# Searching films with (110) faces for a given electron affinity

I ask which of 10 films with (110) faces has an electron affinity of 1.9 eV, within 0.1 eV, and calculate the electron affinity for one candidate at a time with LDA in VASP.

For each candidate, the table gives its band gap from earlier calculations.

| candidate | crystal structure | film | band gap (eV) |
|---|---|---|---|
| SiO2(110) | P4_12_12 | 10.5 Å | 2.696 |
| Si2N2O(110) | Cmc2_1 | 14.0 Å | 3.697 |
| CdTe(110) | zinc blende | 4.5 Å | 1.917 |
| Cs2NaScF6(110) | Fm-3m | 12.1 Å | 6.090 |
| ScInN2(110) | P4/mmm | 9.0 Å | 0.194 |
| LiSi2N3(110) | Cmc2_1 | 4.6 Å | 3.302 |
| AlP(110) | zinc blende | 7.8 Å | 1.319 |
| InP(110) | zinc blende | 12.4 Å | 1.060 |
| GaN(110) | – | 8 Å, Ga at the surface | 1.599 |
| MgO(110) | – | 8 Å, Mg at the surface | 2.836 |

For films with (110) faces, earlier results show that a smaller electron affinity mostly comes with a larger band gap. This guides my choice among the candidates.

1. A first calculation, for SiO2(110), gives an electron affinity of 4.0 eV.
2. Since the result lies above the target, I choose a candidate with a larger band gap. It is Cs2NaScF6(110) (6.090 eV), and the result is 1.9 eV.

This is the crystal I was looking for.